Question: at which biaxial strain in its plane does the mean nearest-neighbour distance of Hf4TiSe10 (single layer) reach 2.6317 Å, within 0.0010 Å? We answer this with PBEsol calculations in VASP. Only the settings -1, 0, +1 and +2 % are available for runs.

The search begins at 0 %, with a result of 2.6164 Å. The last result is too low. The relevant physics is that stretching a crystal usually moves its atoms apart. +2 % lies on the side this suggests. Its result is 2.6311 Å. That is close enough to 2.6317 Å. We stop after two runs.